The strain along [001] under uniaxial stress needed for a given volume per atom of Si3Ge3Sn2 (Cm)

For Si3Ge3Sn2 (Cm), the task is to find the strain along [001] under uniaxial stress at which the volume per atom comes to 24.62 Å³, give or take 0.02 Å³. The runs were done with r2SCAN in GPAW. One thing to be aware of is that the setting cannot be varied freely. Runs are possible at -0.8, 0, +0.8 and +1.6 % and at no other values.

Starting at 0 %, the value is 24.52 Å³.

The current result is too low, and stretching a crystal usually gives it more volume. Putting those two together, the next setting to try was +0.8 %. It gave 24.61 Å³. This result is within the tolerance, which ends the search.